This section determines the thickness of a film with (11-20) faces for which NbSiC2 (R3m) has a mean nearest-neighbour distance of 1.8941 Å, with a tolerance of 0.0006 Å. The calculations were done with Quantum ESPRESSO 7.5 at the PBE level. Settings other than 4.8, 6.4, 8 and 9.6 Å cannot be run.

Run 1 at 6.4 Å gives 1.8957 Å. The value is too high, and the direction of change is not yet known, so a second run is made at 8 Å, giving 1.9108 Å. The previous step led away from the target, so 4.8 Å, on the other side, is tried next. The result is 1.8941 Å. The deviation from the target is within the tolerance, which ends the search.